To pin down the strain along [0001] under uniaxial stress at which SiSn2Pb (R3m) had a volume per atom of 33.02 Å³, within 0.03 Å³, a series of MACE-MPA-0 runs was made in MACE 0.3.16. Only a fixed set of settings was available for the simulations: -2, -1, 0, +1 and +2 %.

The first run, at −2 %, gave 32.50 Å³. The value so far was too low. Since stretching a crystal usually gives it more volume, the next run used −1 %, which gave 32.62 Å³.

A linear estimate from the last two runs put the target near +2.3 %, so the run was made at +2 %, the closest setting available. It gave 33.01 Å³. With that, the target of 33.02 Å³ was met, and the search stopped.